The question is at which biaxial strain in the (10-10) plane the minimum direct gap of Al3SbAs2 (P3m1) reaches 1.27 eV, within 0.01 eV. I answer it with HSE06 calculations in VASP. The geometries had been relaxed with r2SCAN before I ran these calculations. My calculations are restricted to the settings 0, +0.5, +1 and +1.5 %, so I cannot evaluate any value in between.

Run 1 is at 0 %. It gives 1.52 eV. I began at the extreme setting of the range. That result was above the target, which leaves only the settings on one side. With +0.5 % I get 1.44 eV. Drawing a straight line through the last two runs puts the target at roughly +1.56 %. I take +1.5 %, the nearest available, and get 1.28 eV. This is close enough to 1.27 eV, so no further run is needed.

I list the complete sequence of runs below, in the order in which I performed them.

```
strain (%)  minimum direct gap (eV)
0                              1.52
0.5                            1.44
1.5                            1.28
```